Reaching a wanted in-plane stress in LiGaSeS (I2_12_12_1): a scan of the biaxial strain in the (001) plane

For LiGaSeS (I2_12_12_1), the biaxial strain in the (001) plane is varied until the in-plane stress reaches -0.6 GPa within 0.1 GPa, with each run calculated by PBEsol in the unnamed plane-wave code. At settings other than -1.5, -0.75, +0.75 and +1.5 %, no runs could be done.

The search begins at +0.75 %, and the result there is 0.3 GPa. Up to this point the value was too high. It is known that more stretching needs more tensile stress, so the search moved to -0.75 % and obtained -0.3 GPa. A linear estimate based on the last two runs points to about -1.50 %. We therefore run at -1.5 %, the closest available setting, and obtain -0.6 GPa. The difference from the target is within the tolerance, and the search was complete after three runs.